### Locating the biaxial strain in the (001) plane at which GeSnSeS (Pm) reached the desired band gap

The question was at which biaxial strain in the (001) plane the band gap of GeSnSeS (Pm) would reach 0.55 eV, within 0.03 eV. Calculations with r2SCAN+rVV10 in the unnamed code were used to answer it. Calculations could be performed at -1.5, 0, +1.5 and +3 %, and at these settings alone.

Starting at 0 %, the calculation gave 0.83 eV. The value was too high. Since one run alone did not indicate the direction, a second one followed at +3 %, giving 1.18 eV. A straight line through the last two runs reached the target at about -2.4 %. The nearest available setting was -1.5 %, which gave 0.56 eV. The result was therefore close enough to the target of 0.55 eV, and no further runs were made.